# Matching a target gap between filled and empty levels within a set of selenium-doped crystals

This search asks which of 15 selenium-doped crystals reaches a gap between filled and empty levels of 2.432 eV, within 0.100 eV. The gap between filled and empty levels is computed for a single candidate at each step, with r2SCAN+D4 in the unnamed plane-wave code. For each candidate, the change in volume per atom is known from earlier calculations and appears below.

| candidate | crystal structure | defect | change in volume (%) |
|---|---|---|---|
| Ca2Ga2O5 | Ima2 | Se-doped, cell of 36 atoms | 9.02 |
| ZnAl2O4 | spinel | Se-doped, cell of 28 atoms | 5.99 |
| AlAgO2 | R-3m | Se-doped, cell of 52 atoms | 3.40 |
| Ag3AsS4 | Pmn2_1 | Se-doped, cell of 32 atoms | 0.72 |
| CuInS2 | I-42d | Se-doped, cell of 32 atoms | 2.49 |
| Ga3AsP2 | Cm | Se-doped, cell of 36 atoms | 0.43 |
| InGaZnO4 | R3m | Se-doped, cell of 28 atoms | 0.68 |
| Zn2In2S5 | R3m | Se-doped, cell of 36 atoms | 0.64 |
| LaCuO2 | R-3m | Se-doped, cell of 32 atoms | 3.80 |
| AlIn4As2P3 | R3m | Se-doped, cell of 30 atoms | 2.01 |
| CaCu2S2 | P-3m1 | Se-doped, cell of 45 atoms | 0.77 |
| ZnO | rock salt | Se-doped, cell of 54 atoms | 3.35 |
| Al2In2SbAs3 | Pmm2 | Se-doped, cell of 32 atoms | 0.87 |
| Mg2SiO4 | spinel | Se-doped, cell of 28 atoms | 8.07 |
| InN | wurtzite | Se-doped, cell of 48 atoms | 0.21 |

For selenium-doped crystals, earlier results suggest a simple guide: a larger change in volume per atom usually comes with a larger gap between filled and empty levels.

We start with Se-doped Zn2In2S5, whose gap between filled and empty levels comes out as 0.375 eV. The value falls short, so we look for a larger change in volume per atom. Se-doped ZnAl2O4 has 5.99 % and gives 2.939 eV. That is too high, so the next candidate should have a smaller change in volume per atom: Se-doped LaCuO2, with 3.80 %. It gives 2.482 eV. That meets the target of 2.432 eV, and this crystal is the one we were after.